**Target net spin moment per atom: a search among crystals that contain silicon**

Target: a net spin moment per atom of 0.687 μB, within 0.020 μB, among 8 crystals that contain silicon. Candidates are calculated sequentially with PBEsol+SOC in VASP 6.6.1. These calculations start from structures that had already been relaxed with PBEsol. Earlier calculations give the following values of density of states near the Fermi level for the candidates.

| candidate | structure | DOS within 0.2 eV of the Fermi level (states/eV per atom) |
|---|---|---|
| Mn3Si | Pm-3n | 1.4 |
| FeCo3Si2 | C2/m | 0.9 |
| Co2ReSi | Heusler | 1.7 |
| MnCo2Si | Heusler | 0.3 |
| CeSi | Pnma | 3.4 |
| MnNiSi | P6_3/mmc | 0.6 |
| Fe2Ni2Pd5Si | P4/mmm | 1.1 |
| Fe2Si | P-3m1 | 0.6 |

For crystals that contain silicon, earlier calculations indicate that a smaller net spin moment per atom mostly accompanies a higher density of states near the Fermi level. The candidates are ranked accordingly. For the first candidate, MnNiSi, the result is 0.776 μB. The result lies above the target. We therefore move to a higher density of states near the Fermi level and try FeCo3Si2 (0.9 states/eV per atom), which gives 0.687 μB. As this falls within the tolerance, the search ends with this crystal after two runs.